This section looks among 10 point defects in crystals that contain tin for one whose maximum gap near the Fermi level lies within 0.04 eV of 0.79 eV. Each candidate was calculated in turn with r2SCAN+D3(BJ)-ATM in the unnamed plane-wave code.

The change in volume per atom of each candidate is known from earlier calculations and is listed in the following table.

| candidate | crystal structure | defect | change in volume (%) |
|---|---|---|---|
| BeSnAsP | Cc | Al-doped, cell of 32 atoms | 1.81 |
| CdCu2SnSe4 | I-42m | Al-doped, cell of 32 atoms | -1.80 |
| ZnSnO3 | R-3 | Se-doped, cell of 40 atoms | 2.12 |
| CdSnO3 | Pnma | 12.5% Bi | 2.06 |
| Ge2SnO6 | C2 | Ta-doped, cell of 36 atoms | 2.40 |
| SnO2 | P4_2/mnm | Ru-doped, cell of 24 atoms | -1.38 |
| Si7SnC8 | F-43m | 3.12% As | 2.13 |
| SnSeS | P-3m1 | Cl-doped, −0.8% biaxial strain in the (0001) plane, cell of 24 atoms | 0.28 |
| CdAg2SnSe2S2 | Fmm2 | 25% Zn | -0.63 |
| GeSnO4 | Cmmm | V-doped, cell of 24 atoms | 0.61 |

In earlier results for point defects in crystals that contain tin, those with a larger change in volume per atom mostly had a larger maximum gap near the Fermi level. I relied on this when choosing the next candidate. I began with Si7SnC8 with 3.12% As, which gave 1.44 eV. With the result too high, a smaller change in volume per atom was called for, and V-doped GeSnO4 (0.61 %) came next, giving 1.24 eV. As the result was above the target, the next candidate needed a smaller change in volume per atom. CdAg2SnSe2S2 with 25% Zn, with -0.63 %, gave 0.70 eV. This is too low, so I turned to a crystal with a larger change in volume per atom: Cl-doped SnSeS, whose change in volume per atom is 0.28 %. It gave 0.81 eV. With this result inside the tolerance, this crystal is the one sought, found after four runs.